# Using the strain along [11-20] under uniaxial stress to reach a target minimum direct gap for InSe (P-6m2)

Here we want to know what strain along [11-20] under uniaxial stress brings the minimum direct gap of InSe (P-6m2) to 1.185 eV, within a tolerance of 0.006 eV. Each step is a calculation with HSE06+D3 using VASP. You cannot pick any value you like here. Runs are possible at 0, +0.5, +1 and +1.5 %, and at no other settings.

Starting at +1.5 %, the result is 1.104 eV.

With the first run at the end of the range and its value too low, the settings on one side are all that is left. The run with +1 % gives 1.142 eV.

Using a straight line through the two latest results, the estimate is about +0.43 %. The closest setting we can use is +0.5 %, and it yields 1.184 eV.

Here the result matches the target of 1.185 eV within the tolerance, and the search ends.